Search among 16 films that contain zinc for an ionisation energy of 6.935 eV, within 0.080 eV. Method: PBE0@PBE in GPAW, one candidate per run. All crystal structures come from a prior relaxation with PBEsol.

For each candidate, the band gap is already available from earlier calculations. Values are listed below.

```
candidate         crystal structure                    film  band gap (eV)
Zn2TeSe(110)                      –  8 Å, Te at the surface          3.275
MgZn2SeS2(11-20)               P3m1                   7.8 Å          4.311
MgZn3O4(010)                     Cm                   4.9 Å          4.411
CdZnS2(11-20)                  P3m1                   3.9 Å          4.487
Zn2SeS(010)                      Cm                   9.7 Å          4.068
ZnCdTe2(110)                  I-42d                   8.9 Å          3.077
BaZnF4(110)                  Cmc2_1                  12.1 Å          7.769
Zn2SeO(110)                       –   8 Å, O at the surface          2.208
Sr2ZnWO6(010)                P2_1/c                   5.6 Å          5.420
Zn3SeS2(11-20)                 P3m1                   5.8 Å          3.985
MgZn2O3(010)                   Imm2                  19.4 Å          4.019
MgZnO2(001)                I4_1/amd                  10.6 Å          3.882
ZnGeP2(110)                   I-42d                   5.8 Å          1.418
Mg2ZnO3(001)                 I4/mmm                   6.3 Å          4.682
ZnP2(001)                         –  14 Å, P at the surface          2.896
Zn2Cd2TeSe3(010)                 Cm                   8.4 Å          3.141
```

For films that contain zinc, earlier results indicate that band gaps and ionisation energies mostly rise together. Candidates are chosen accordingly.

Candidate 1, ZnP2(001): ionisation energy 5.871 eV. Below target. Mg2ZnO3(001), whose band gap is larger at 4.682 eV, gives 6.455 eV. From a straight line through the last two points, the target corresponds to a band gap of about 6.150 eV. Sr2ZnWO6(010), at 5.420 eV, comes nearest among those left and yields 6.893 eV. This is the crystal that was sought. The search ends.